### Adjustment of biaxial strain in its plane to a target minimum direct gap in ZrTiSn2S8 (single layer)

This section determines, by calculation with HSEsol in VASP 6.6.1, the biaxial strain in its plane that gives ZrTiSn2S8 (single layer) a minimum direct gap of 1.81 eV to within 0.01 eV. Before these calculations, the structures were relaxed with PBEsol. At settings other than 0, +0.75, +1.5 and +3 %, no runs could be done.

The search begins at 0 %, where the result is 1.78 eV. Since the search began at an end of the range and the result there is too low, only one side of the range is left to examine. The calculation at +1.5 % gives 1.83 eV.

Drawing a straight line through the two most recent results gives an estimate of about +0.90 %. At the nearest available setting, +0.75 %, the value is 1.81 eV. The result therefore agrees with the target of 1.81 eV within the tolerance, and no further run is needed.